Our goal is a band gap of 0.60 eV, within 0.09 eV, among 16 films with (11-20) faces that contain selenium. We run PBEsol in VASP 6.6.1 on one candidate at a time. From earlier calculations we already know the mean nearest-neighbour distance of every candidate. The values are collected here:

| candidate | crystal structure | film | mean nearest-neighbour distance (Å) |
|---|---|---|---|
| Cd2TeSe(11-20) | P3m1 | 6.7 Å | 2.64 |
| CdSnTeSe(11-20) | R3m | 4.3 Å | 2.67 |
| Cr3Te2Se(11-20) | P-6m2 | 7.6 Å | 2.64 |
| Sn2Pb3Se4S(11-20) | R3m | 6.4 Å | 2.69 |
| Pb5SeS4(11-20) | R-3m | 6.3 Å | 2.75 |
| InAgSe2(11-20) | R-3m | 7.9 Å | 2.45 |
| Zn4CdTe2Se3(11-20) | R3m | 8.3 Å | 2.48 |
| GeSn2Te2Se(11-20) | P3m1 | 4.3 Å | 2.75 |
| MgCdSeS(11-20) | R3m | 8.3 Å | 2.46 |
| Zn2TeSe(11-20) | P3m1 | 6.2 Å | 2.44 |
| Zn3Cd2Se2S3(11-20) | R3m | 6.0 Å | 2.34 |
| Bi2TeSe(11-20) | R-3m | 7.0 Å | 2.97 |
| HfSe(11-20) | WC type | 7.0 Å | 2.63 |
| GeSb2Se4(11-20) | R-3m | 9.7 Å | 2.54 |
| Cd2SeS(11-20) | P3m1 | 6.3 Å | 2.51 |
| GeSnTeSe(11-20) | R3m | 8.4 Å | 2.68 |

For films with (11-20) faces that contain selenium, earlier results suggest that the mean nearest-neighbour distance and the band gap move in opposite directions: a larger mean nearest-neighbour distance mostly means a smaller band gap. The choice of candidate follows this rule.

Our first candidate, InAgSe2(11-20), gives a band gap of 2.22 eV. The value is above the target, so we go to a larger mean nearest-neighbour distance. Pb5SeS4(11-20), with 2.75 Å, gives 0.00 eV. Drawing a straight line through the last two points, we expect the target near a mean nearest-neighbour distance of 2.67 Å. We pick CdSnTeSe(11-20) (2.67 Å), the nearest remaining, and get 1.41 eV. That is too high, so we move to a crystal with a larger mean nearest-neighbour distance: Sn2Pb3Se4S(11-20), at 2.69 Å. It gives 0.30 eV. That is too low, so we move to a crystal with a smaller mean nearest-neighbour distance: GeSnTeSe(11-20), at 2.68 Å. It gives 0.57 eV. Its value is close enough to 0.60 eV, which makes it the crystal we wanted. The search took five runs.